In this exercise I search 10 crystals that contain silver for a band gap of 2.8 eV, within 0.1 eV, calculating one candidate at a time with vdW-DF-cx in SIESTA 5.4.2. For each candidate, the mean nearest-neighbour distance is known from earlier work, and I collect the values in the following table.

\begin{tabular}{lrr}
\hline
candidate & structure & mean nearest-neighbour distance (Å) \\
\hline
InCuAgRu & Pmmm & 2.7320 \\
Cs2AgAsCl6 & Fm-3m & 2.7723 \\
Li4AgBr5 & I4/mmm & 2.7238 \\
Lu4Ag2AuRu & R-3m & 2.9062 \\
YAgW2O8 & C2/m & 1.9218 \\
Ag6AuPd & P4/mmm & 2.8500 \\
AgAsBr4 & C2/m & 2.7119 \\
Cs2InAgCl6 & Fm-3m & 2.7984 \\
Al2CuAgTe4 & I-4 & 2.6429 \\
AgAuSn2 & P-3m1 & 2.8287 \\
\hline
\end{tabular}

In earlier results for crystals that contain silver, the mean nearest-neighbour distance and the band gap mostly move in opposite directions: a larger mean nearest-neighbour distance usually means a smaller band gap. I let this guide the search.

1. For Cs2InAgCl6, the first candidate, I get a band gap of 0.9 eV.
2. Since the value is too low, I move to Al2CuAgTe4, whose mean nearest-neighbour distance is smaller at 2.6429 Å. The result is 1.1 eV.
3. Too low. The next candidate should have a smaller mean nearest-neighbour distance, so I pick YAgW2O8 (1.9218 Å), which gives 2.8 eV.

That fits 2.8 eV within the tolerance, and the search ends after three runs.